This entry looks for the biaxial strain in its plane at which Zr4Se7S (single layer) has a film height of 3.00 Å, within 0.01 Å. The runs use GFN1-xTB in tblite 0.8.0. No setting other than -1.5, 0, +1.5 and +3 % is open for a run.

First run: 3.06 Å at -1.5 %.
The first run sat at the edge of the available settings. It came out too high. Settings on only one side are left to try. The run with +1.5 % gives 2.94 Å.
By a straight line through the last two results, the target lies at about 0.0 %. 0 % is the nearest setting that can be used. It gives 3.00 Å.
That is within the allowed distance from 3.00 Å. The search is complete.